Using VASP 6.6.1 with PBE, several runs were made to find the biaxial strain in the (001) plane at which BaTiO3 (cubic perovskite) has a density of 6.044 g/cm³, allowing a difference of 0.010 g/cm³. Only a fixed set of settings is available for the runs, namely -2, -1, 0, +1 and +2 %.

The search starts at 0 %, where the result is 5.902 g/cm³. The current result is too low. From physics it is known that stretching a crystal usually lowers its density. Following this, the next run used -1 % and gave 5.977 g/cm³.

Following a straight line through the last two points, the target should be reached at about -1.9 %. At -2 %, the closest setting available, the result is 6.051 g/cm³. This result is close enough to the target of 6.044 g/cm³, and the search stops after three runs.